Searching crystals that contain nitrogen for a target density

Among 11 crystals that contain nitrogen, we look for one with a density of 4.85 g/cm³ ± 0.10 g/cm³. Candidates are calculated one by one with PET-MAD-S 1.6+D3(BJ) in UPET 0.3.1. The mean atomic mass of each candidate is already known:

```
candidate            mean atomic mass (u)
Zn4SiGeSn2N8 (P1)                    44.5
Sc5Al2InN8 (Cmm2)                    31.6
AlB6N7 (Fmm2)                        13.6
Ca3In2N4 (C2/c)                      45.1
Sc4Al2GaInN8 (P2/m)                  33.1
ScN (rock salt)                      29.5
TiPbN2 (P3m1)                        70.8
YSc3In2N6 (Pmm2)                     44.8
YSc2N3 (P-3m1)                       36.8
Al2PN (P3m1)                         24.7
AlBN2 (Pmn2_1)                       16.5
```

Among crystals that contain nitrogen, a higher mean atomic mass has mostly gone with a higher density in earlier results, and the search uses this.

We begin with YSc3In2N6. Its density comes out as 6.10 g/cm³. Since the value exceeds the target, we pick Sc5Al2InN8, with a lower mean atomic mass of 31.6 u. Its result is 4.93 g/cm³. The result meets the target, so this crystal ends the search.